**Screening selenium-doped crystals by change in volume per atom**

One at a time, candidates from 16 selenium-doped crystals are calculated with SevenNet-0+D3(BJ) in SevenNet 0.13.0 until one shows a change in volume per atom of 1.5 %, within 0.3 %.

The table below lists the distance to the site's neighbours of each candidate, taken from calculations made earlier.

| candidate | crystal structure | defect | mean distance to neighbours (Å) |
|---|---|---|---|
| FeS2 | Pnnm | Se-doped, cell of 24 atoms | 2.321 |
| SbOF | Pnma | Se-doped, cell of 24 atoms | 2.535 |
| GaN | zinc blende | Se-doped, cell of 32 atoms | 2.369 |
| Al2AsP | P-4m2 | Se-doped, cell of 32 atoms | 2.484 |
| In3SbAs2 | I-4m2 | Se-doped, cell of 30 atoms | 2.744 |
| HfO2 | CdI2 type | Se-doped, cell of 27 atoms | 2.669 |
| In3As2P | Pmm2 | Se-doped, cell of 24 atoms | 2.723 |
| MoSnS4 | P-6m2 | Se-doped, cell of 24 atoms | 2.562 |
| BiSb3Te4S2 | R3m | Se-doped, cell of 30 atoms | 2.896 |
| ZrSiTe | P4/nmm | Se-doped, cell of 48 atoms | 2.748 |
| GaAlN2 | P3m1 | Se-doped, cell of 48 atoms | 2.284 |
| AlGa3P2N2 | P3m1 | Se-doped, cell of 32 atoms | 2.500 |
| HfNb3O6 | R-3 | Se-doped, cell of 40 atoms | 2.554 |
| MgS | rock salt | Se-doped, cell of 54 atoms | 2.637 |
| HfS2 | CdI2 type | Se-doped, cell of 27 atoms | 2.669 |
| GaS | P6_3/mmc | Se-doped, cell of 32 atoms | 2.439 |

For selenium-doped crystals, previous results indicate that the change in volume per atom is mostly smaller where the distance to the site's neighbours is larger. The search uses this to select candidates.

For Se-doped HfO2, the first candidate, the calculated change in volume per atom is 11.3 %. This is too high, so a crystal with a larger distance to the site's neighbours comes next: Se-doped BiSb3Te4S2, with a distance to the site's neighbours of 2.896 Å. It gives 0.5 %. To raise the value, a crystal with a smaller distance to the site's neighbours is needed. Se-doped ZrSiTe, with 2.748 Å, gives -0.9 %. The value for Se-doped ZrSiTe departs from the target, which the rule of thumb did not predict. The distance to the site's neighbours is thus not all that counts, and the search proceeds. Since the value is too low, Se-doped In3As2P is chosen next for its smaller distance to the site's neighbours of 2.723 Å. It yields 1.3 %. This crystal is therefore the one sought, and the search ends.